Which strain along [100] under uniaxial stress gives Al2GaB3N6 (Cm) a uniaxial stress of 5.8 GPa? A deviation of up to 1.0 GPa is accepted. The uniaxial stress is calculated with PBEsol in VASP 6.6.1. The available settings are -3, -1.5, +1.5 and +3 %. No others can be computed.

A first calculation at -3 % gives -14.0 GPa. Current value: too low. Because more stretching needs more tensile stress, we move to +1.5 %. Result: 5.8 GPa. This is within the tolerance. The search ends.